# Screening crystals of space group Pmmm by net spin moment per atom

Using vdW-DF-cx in SIESTA, we calculate the net spin moment per atom of 10 crystals of space group Pmmm one at a time until one lies within 0.1 μB of 0.9 μB. Earlier calculations give the density of states near the Fermi level for every candidate. These values are collected in the following table.

| candidate | DOS within 0.2 eV of the Fermi level (states/eV per atom) |
|---|---|
| FeCoNiPd | 0.77 |
| FeNiPdPt | 0.86 |
| MnFeCoPd | 0.87 |
| Mn2NiPt | 0.59 |
| MnNiPdPt | 0.94 |
| CoNiPdPt | 1.43 |
| FeCoCuPd | 0.82 |
| Co2NiPt | 1.15 |
| FeCoPdRh | 1.07 |
| Fe2NiPt | 0.63 |

Among crystals of space group Pmmm, a higher density of states near the Fermi level has mostly gone with a smaller net spin moment per atom in earlier results. The search uses this to choose candidates.

Starting with MnNiPdPt, we get 1.2 μB. The value is too high. Co2NiPt, with a higher density of states near the Fermi level of 1.15 states/eV per atom, comes next and gives 1.1 μB. This is too high, so the next candidate has a higher density of states near the Fermi level: CoNiPdPt, with 1.43 states/eV per atom. It gives 0.8 μB. This is the crystal the search was looking for.